The question here is which biaxial strain in the (001) plane sets the volume per atom of ZnCdTe2 (Pmn2_1) to 32.646 Å³, within 0.060 Å³, and we answer it with r2SCAN calculations in VASP. Only the settings -1, 0, +1 and +2 % are open to calculation.

Our first run uses 0 % and returns 31.766 Å³. The value so far is too low. Since stretching a crystal usually gives it more volume, the next run moves to +2 %, which gives 32.640 Å³. The result meets the target within the tolerance, and the search stops after two runs.